**Screening crystals of three elements for a target Debye temperature**

We look for a crystal with a Debye temperature of 494 K, within 20 K, among 14 crystals of three elements. Each candidate is calculated separately with vdW-DF-C09, using SIESTA 5.4.2.

For each candidate, the volume per atom has been computed before. The following table lists these values.

| candidate | structure | volume per atom (Å³) |
|---|---|---|
| InAlN2 | P-4m2 | 12.990 |
| In2PN | P-4m2 | 20.582 |
| CaSiF6 | Fm-3m | 15.258 |
| Al2PN | R3m | 15.291 |
| WSO2 | P4/mmm | 17.039 |
| YGaO3 | cubic perovskite | 11.068 |
| Cs2BrF | P4/mbm | 32.340 |
| MgGeN2 | R-3m | 9.752 |
| Zn3CuO4 | Pm-3m | 9.489 |
| SrInSn | P6_3/mmc | 30.619 |
| Si2GeSn | P-4m2 | 24.698 |
| GaAlSb2 | R3m | 29.458 |
| WS2O | P4/mmm | 20.734 |
| LiMg2Ag | Heusler | 18.075 |

The search is guided by a trend seen in earlier results for crystals of three elements, where a larger volume per atom mostly comes with a lower Debye temperature.

1. For Cs2BrF, the first candidate, the result is 154 K.
2. The result lies below the target, so the next choice is LiMg2Ag, with a smaller volume per atom of 18.075 Å³. This gives 349 K.
3. To raise the value toward the target, we move to a smaller volume per atom with YGaO3, whose volume per atom is 11.068 Å³. Its result is 625 K.
4. A straight line through the last two results puts the target at a volume per atom of about 14.394 Å³. Of the crystals left, CaSiF6 comes nearest (15.258 Å³), and it gives 449 K.
5. Since the last result is too low, InAlN2 is chosen next for its smaller volume per atom of 12.990 Å³. The calculation gives 507 K.

The value of 507 K for InAlN2 satisfies the target of 494 K, and the search is complete after five runs.